Finding the biaxial strain in the (001) plane at which GaAgTe2 (I-42d) reaches a given volume per atom

The aim was to find the biaxial strain in the (001) plane at which the volume per atom of GaAgTe2 (I-42d) reached 31.08 Å³, within 0.02 Å³. Calculations with HSE06 in VASP 6.6.1 were used to answer this. The set of settings at which runs could be made was restricted to 0, +0.5, +1 and +1.5 %.

The first run, at 0 %, gave 30.85 Å³. At this point the result was too low. It is known that stretching a crystal usually gives it more volume. The search therefore moved to +0.5 %, which gave 30.96 Å³. A straight line through the last two runs reached the target at about +1.05 %. The nearest setting available was +1 %, which gave 31.07 Å³. The result lay close enough to the target of 31.08 Å³, so the search stopped here.

All runs were recorded in the following table in the sequence in which they were made.

```
strain (%)  volume per atom (Å³)
0                          30.85
0.5                        30.96
1                          31.07
```